### Search among crystals that contain gallium for a target formation energy

The formation energy is calculated with PBE in Quantum ESPRESSO 7.5 for one candidate at a time, until one of 11 crystals that contain gallium gives -0.238 eV/atom within 0.020 eV/atom. Earlier calculations give the following values of volume per atom for the candidates.

```
candidate   structure  volume per atom (Å³)
GaSb3Te5Se         Pm                 32.16
AlGaIn2N4       I-42m                 13.42
Nb6GaSn          Pm-3                 18.14
Ga5Sb3As2         R3m                 27.51
LiGaTeS          P3m1                 20.97
GaInP2           P3m1                 23.59
GaN          wurtzite                 11.75
GaNiCuPt        F-43m                 13.19
LaLuGa2O6      P4/mmm                 11.46
Sr3GaN3        P6_3/m                 19.50
Ga4Sb3As         P3m1                 28.44
```

Earlier results for crystals that contain gallium show that those with a larger volume per atom mostly have a higher formation energy. This is used to guide the choice of candidates. A formation energy of -0.175 eV/atom is obtained for Ga4Sb3As, the first candidate. Too high. A smaller volume per atom is chosen next, that of Ga5Sb3As2 (27.51 Å³), which yields -0.208 eV/atom. Since the value is too high, GaInP2 is calculated next for its smaller volume per atom of 23.59 Å³. The result is -0.290 eV/atom. No crystal meeting the target of -0.238 eV/atom was found. The results and the search rule place the required volume per atom in the interval from 23.59 Å³ to 27.51 Å³, and this interval is not reached by any candidate not yet computed. The result closest to it was that of Ga5Sb3As2, with -0.208 eV/atom.